# Finding the share of P replaced by Te that gives Al2GaAs2P (Cm) a chosen lattice parameter c

Using PBEsol in the unnamed plane-wave code, I searched for the share of P replaced by Te at which Al2GaAs2P (Cm) has a lattice parameter c of 5.6485 Å, with a tolerance of 0.0030 Å. It should be said that runs could only be carried out at 0, 11.11, 16.67 and 25 %, and no intermediate settings were considered.

Starting at 11.11 % gives a value of 5.6085 Å. The result is too low, and a second point is needed to know which way to go. At 25 % the value is 5.6472 Å. This lies close enough to the target of 5.6485 Å, and the search was therefore stopped after two runs.